Target: a maximum zone-centre phonon frequency without LO shift of 881.2 cm⁻¹ ± 10.0 cm⁻¹, sought among 10 crystals of space group P4/mmm that contain oxygen. Each candidate is a separate MACE-MPA-0 calculation in MACE.

Values of bulk modulus from earlier calculations are listed for every candidate below.

| candidate | bulk modulus (GPa) |
|---|---|
| ReWO6 | 209.52 |
| Ca2CuSbO4 | 92.34 |
| YbLaTi2O6 | 183.82 |
| LaHf2AgO6 | 181.16 |
| WTeO6 | 167.16 |
| La2NiSiO6 | 188.10 |
| NaLaPb2O6 | 119.89 |
| VCuSO2 | 112.25 |
| BaSrTa2O6 | 171.17 |
| Ba2ScBiO6 | 106.60 |

Among crystals of space group P4/mmm that contain oxygen, a higher bulk modulus has mostly gone with a higher maximum zone-centre phonon frequency without LO shift in earlier results. The search used this as a guide. Starting with Ba2ScBiO6, the calculated maximum zone-centre phonon frequency without LO shift is 566.9 cm⁻¹. To bring the value up, a candidate with a higher bulk modulus is needed. YbLaTi2O6, whose bulk modulus is 183.82 GPa, gives 618.1 cm⁻¹. As the result falls short of the target, the next candidate has a higher bulk modulus. ReWO6 (209.52 GPa) yields 929.6 cm⁻¹. As the result exceeds the target, the next candidate has a lower bulk modulus. La2NiSiO6 (188.10 GPa) yields 807.0 cm⁻¹. The search ended without a match. On the results gathered and the rule that guided the search, the wanted crystal should have a bulk modulus between 188.10 GPa and 209.52 GPa, but none of the untried candidates falls in that range. The closest result was that of ReWO6, at 929.6 cm⁻¹.